Matching a target minimum direct gap among crystals of space group Cmc2_1 that contain selenium

The aim was to find which of 11 crystals of space group Cmc2_1 that contain selenium had a minimum direct gap of 1.094 eV, within 0.080 eV. The minimum direct gap was calculated with r2SCAN in VASP, one candidate at a time. The following table gives the volume per atom of the candidates, as found in earlier calculations.

| candidate | volume per atom (Å³) |
|---|---|
| Cd3SeS2 | 26.6 |
| Mg2ZnSe2S | 23.8 |
| Mg2CdSe2S | 25.8 |
| Mg2HgSe2S | 26.0 |
| Cd3TeSe2 | 30.9 |
| Zn2CdSe3 | 24.6 |
| GeSnSe2 | 26.1 |
| Cs2Se3 | 39.2 |
| RbKSe3 | 32.6 |
| Ba2YInSe5 | 30.4 |
| Mg2PbSe2S | 28.5 |

Earlier results for crystals of space group Cmc2_1 that contain selenium had shown that those with a larger volume per atom mostly had a smaller minimum direct gap. This guided the choice of candidates. Mg2CdSe2S was calculated first and gave 2.723 eV. This was too high, so a crystal with a larger volume per atom came next: RbKSe3, with 32.6 Å³. It gave 1.131 eV. This was the crystal that had been looked for, and the search ended.